Finding the share of C replaced by Ge that gives Sc2C (CdI2 type) the right lattice parameter c

To settle which share of C replaced by Ge yields a lattice parameter c of 5.629 Å for Sc2C (CdI2 type), within 0.002 Å, a series of r2SCAN+D3(BJ) calculations was run in the unnamed plane-wave code. Runs are available at 0, 5.56, 11.11 and 25 % and at no other settings.

The first run, at 25 %, gives 5.653 Å. The search began at the edge of the range, where the result turned out too high. That narrowed the options to settings on one side only, and the following run, with 11.11 %, gives 5.652 Å.

The direction was right and the distance too short. Going on to 5.56 % gives 5.629 Å. That is within the tolerance, so the search ends there, after three runs.